The goal is a mean nearest-neighbour distance of 1.591 Å for BeO (P4_2/mnm), give or take 0.001 Å. The question is what thickness of a film with (001) faces gets there. We use PBEsol calculations in VASP to find out. Runs were possible at a fixed set of settings only. These were 4, 6.7, 9.4 and 12.1 Å.

We start at 4 Å. The result is 1.577 Å. The first run sat at one end of the range of settings, and its value was too low. That leaves only settings on one side. The next run uses 9.4 Å. It gives 1.585 Å. The change helped but fell short. A run further along, at 12.1 Å, gives 1.592 Å. That meets the target of 1.591 Å, so the search is over.